Calculations with optB88-vdW (SIESTA) were run on one candidate after the other to find which of 12 crystals that contain vanadium has a mean nearest-neighbour distance of 2.672 Å, with a tolerance of 0.030 Å.

Already available for all candidates is the mean atomic mass, as listed here.

| candidate | structure | mean atomic mass (u) |
|---|---|---|
| TaNbV2O8 | C2/m | 42.0 |
| VCoSi2 | Pmmm | 41.5 |
| VCu3Se4 | P-43m | 69.7 |
| ZrTi2VSi4 | Cmmm | 43.8 |
| HfV2 | cubic Laves | 93.5 |
| LaVO4 | I4_1/amd | 42.3 |
| ScTaV2Re2 | Imm2 | 116.7 |
| TaV2 | cubic Laves | 94.3 |
| VMoN2 | R-3m | 43.7 |
| VAl2SbO8 | P3m1 | 29.6 |
| VRh3 | P6_3/mmc | 89.9 |
| V2Co | antifluorite | 53.6 |

The choice of candidates was guided by earlier results for crystals that contain vanadium, in which those with a higher mean atomic mass mostly show a larger mean nearest-neighbour distance.

The first candidate is TaNbV2O8, with a calculated mean nearest-neighbour distance of 1.998 Å.

Since the value is below the target, the next choice is TaV2, whose mean atomic mass is higher at 94.3 u. The result is 2.665 Å.

Hence this crystal is the one being looked for, and no further candidates need to be examined.